Locating the biaxial strain in the (110) plane at which BaLiTeF (P4/nmm) attains a given volume per atom

At which biaxial strain in the (110) plane does the volume per atom of BaLiTeF (P4/nmm) come to 24.486 Å³, within 0.030 Å³? This was determined from PET-MAD-S 1.6 calculations performed in UPET. Runs are available at -2.4, -1.6, -0.8 and 0 % and at no other settings.

An initial calculation at 0 % returned 24.717 Å³. The current result was too high, and given that stretching a crystal usually gives it more volume, the appropriate next setting was -0.8 %. This run returned 24.492 Å³. The result is within the tolerance, and no further runs were needed. In total the search took two runs.